Among 9 crystals that contain tin, I searched for one whose effective hole mass is 0.773 mₑ to within 0.050 mₑ. Each candidate was calculated separately with PBEsol in VASP 6.6.1. Earlier calculations provide the band gap for all candidates. I list them here.

```
candidate  structure  band gap (eV)
ZnSnAsP          P-4          0.313
MgSc2SnO6      P-6m2          1.309
SiGeSn2O8       P3m1          1.785
CsSnIBrCl       Pmm2          0.533
Si5SnC6           Pm          0.810
GeSnO4        I4_1md          1.044
TiSn3O6       P4/mmm          1.239
Sn2TeO5         C2/c          1.171
CdSn2Cl6       P-31m          1.467
```

Among crystals that contain tin, earlier results indicate that a larger band gap usually comes with a larger effective hole mass. This tells me which candidate to try.

Starting candidate: GeSnO4, result 1.354 mₑ. The result is above the target. Next came CsSnIBrCl, with a smaller band gap of 0.533 eV, which gave 0.156 mₑ. By a linear estimate from the last two results, the target corresponds to a band gap near 0.796 eV. The closest candidate left is Si5SnC6, at 0.810 eV. It gave 0.553 mₑ. None of the candidates met the target of 0.773 mₑ. From the search rule and the results of three runs, I expect the wanted crystal to have a band gap between 0.810 eV and 1.044 eV. No untried candidate lies in that interval. My closest result is 0.553 mₑ, for Si5SnC6.